Our goal is to find, among 10 crystals of space group Imma, a crystal with a band gap of 0.943 eV, to within 0.100 eV. The band gap is calculated with LDA in CP2K, one candidate at a time. The crystal structures were relaxed beforehand with r2SCAN, and these calculations start from those structures. For every candidate we already know the mean atomic mass, listed below.

<table>
<tr><th>candidate</th><th>mean atomic mass (u)</th></tr>
<tr><td>KHg2</td><td>146.76</td></tr>
<tr><td>TiCrCuS4</td><td>41.66</td></tr>
<tr><td>SnSeS</td><td>76.58</td></tr>
<tr><td>ZnAlInO4</td><td>38.74</td></tr>
<tr><td>ZnAlGaO4</td><td>32.30</td></tr>
<tr><td>Zr3TiN4</td><td>47.20</td></tr>
<tr><td>MgHgTe2</td><td>120.02</td></tr>
<tr><td>SiGe2</td><td>57.78</td></tr>
<tr><td>Al2CdS2O2</td><td>37.50</td></tr>
<tr><td>ScZnAlO4</td><td>28.76</td></tr>
</table>

Earlier results give a useful rule for crystals of space group Imma: where the mean atomic mass is higher, the band gap is mostly smaller. We let this guide the choice. We start with SiGe2, and its band gap comes out as 0.430 eV. This is below the target. The next crystal is TiCrCuS4, whose mean atomic mass of 41.66 u is lower. It gives 0.000 eV. That went the wrong way: TiCrCuS4 took us away from the target. The mean atomic mass is only a rough guide. With the value below the target, ScZnAlO4 is tried next for its lower mean atomic mass of 28.76 u. The result is 3.311 eV. If we draw a straight line through the last two points, the target sits near a mean atomic mass of 37.99 u. The nearest remaining candidate is Al2CdS2O2, at 37.50 u, which gives 0.940 eV. That settles it: this is the crystal we were looking for, found after four runs.